# Selection among crystals that contain oxygen of a crystal with a prescribed band gap

The following question is considered: which of 14 crystals that contain oxygen has a band gap of 4.15 eV, within 0.10 eV? The band gap is obtained with PBEsol+D3(BJ) in the unnamed plane-wave code, one candidate after another. The candidates are listed below together with their mean atomic mass, which is already known.

```
candidate,structure,mean atomic mass (u)
ScAgO2,R-3m,46
ZnAlGaO4,R3m,32
Al2O3,R3m,20
AlCuO2,P6_3/mmc,31
SrSnO3,cubic perovskite,51
ScZnGaO4,R3m,35
TiO2,Fd-3m,27
Ba2ZrTiO6,P4/mmm,51
Al2O3,R-3,20
Mg2TiO4,spinel,23
SO2,Aea2,21
ScGaO3,R32,33
TiO2,I4_1/amd,27
GaInO3,R32,47
```

In earlier results for crystals that contain oxygen, the band gap mostly falls as the mean atomic mass rises, a higher mean atomic mass going with a smaller band gap. This trend guides the selection.

As the first candidate, SO2 is taken. Its band gap comes out as 2.42 eV.

Since the value falls short of the target, a candidate with a lower mean atomic mass is chosen, namely Al2O3 (R3m) (20 u). The calculation yields 4.20 eV.

This crystal is therefore the one that was sought, and the search ends.